### Tuning the density of WMoN2 (P3m1) through the biaxial strain in the (10-10) plane

Which biaxial strain in the (10-10) plane puts the density of WMoN2 (P3m1) at 12.53 g/cm³, allowing 0.02 g/cm³ either way? Runs with PBE in the unnamed plane-wave code provide the answer. The calculations could be run only at -1, -0.5, 0, +0.5 and +1 %.

A first run at 0 % returns 12.60 g/cm³.

A known effect guides the next step: stretching a crystal usually lowers its density. The value so far is too high. So the search moves to +1 %. That run gives 12.44 g/cm³.

The last two runs define a straight line. It hits the target at roughly +0.44 %. At +0.5 %, the nearest setting, the value is 12.52 g/cm³.

That counts as a match for 12.53 g/cm³. The search stops after three runs.

All of the calculations described so far appear below. They are listed in the order they were run.

| strain (%) | density (g/cm³) |
|---|---|
| 0 | 12.60 |
| 1 | 12.44 |
| 0.5 | 12.52 |